### Matching the volume per atom of TiWAs2 (Imm2) to a goal through the biaxial strain in the (010) plane

Using PBEsol in Quantum ESPRESSO, we look for the biaxial strain in the (010) plane that brings the volume per atom of TiWAs2 (Imm2) to 16.045 Å³, with a tolerance of 0.020 Å³. The available settings are limited to -1, -0.5, 0, +0.5 and +1 %.

Our first try is at 0 %, which gives 16.091 Å³. Our current value is too high, and stretching a crystal usually gives it more volume. The search therefore moves to -0.5 %, which gives 16.004 Å³. Here the search finds no suitable setting. Neighbours -0.5 % and 0 % give results on either side of 16.045 Å³, and both are outside the tolerance. The best we can do is -0.5 %, at 16.004 Å³. Interpolating in a straight line between the two results, the target would be reached at about -0.26 %.